### Searching among films with (110) faces for a given ionisation energy

Task: among 12 films with (110) faces, find one with an ionisation energy of 5.763 eV ± 0.050 eV. Each candidate is calculated separately with WC in Quantum ESPRESSO 7.5. All crystal structures had been relaxed with PBE before these calculations. The band gap of each candidate is known from earlier calculations:

| candidate | crystal structure | film | band gap (eV) |
|---|---|---|---|
| LiCuSi4N6(110) | – | 9 Å, Cu at the surface | 2.570 |
| InN(110) | zinc blende | 7.1 Å | 0.601 |
| TiO2(110) | I4_1/amd | 4.0 Å | 1.849 |
| LiSi2N3(110) | – | 9 Å, Li at the surface | 3.596 |
| AlP(110) | zinc blende | 7.8 Å | 1.365 |
| LiGaS2(110) | I-42d | 10.0 Å | 2.644 |
| BP(110) | zinc blende | 8.0 Å | 0.488 |
| Y2Si2O7(110) | – | 11 Å, O at the surface | 4.223 |
| SiGe(110) | zinc blende | 4.0 Å, H-capped | 2.079 |
| GaN(110) | zinc blende | 11.3 Å | 1.363 |
| Y2Si2SeO6(110) | – | 11 Å, Se at the surface | 3.837 |
| Y2Si2SO6(110) | – | 11 Å, S at the surface | 4.119 |

The band gap serves as a guide here, since earlier results for films with (110) faces show that a larger band gap mostly comes with a higher ionisation energy.

First run: InN(110), giving 5.317 eV.

The result is below the target. We move to a larger band gap and take TiO2(110) (1.849 eV), which gives 6.023 eV.

From the last two results, a linear estimate puts the target near a band gap of 1.389 eV. The next candidate is therefore AlP(110), with 1.365 eV. It gives 5.758 eV.

This is the crystal that was looked for. Total: three runs.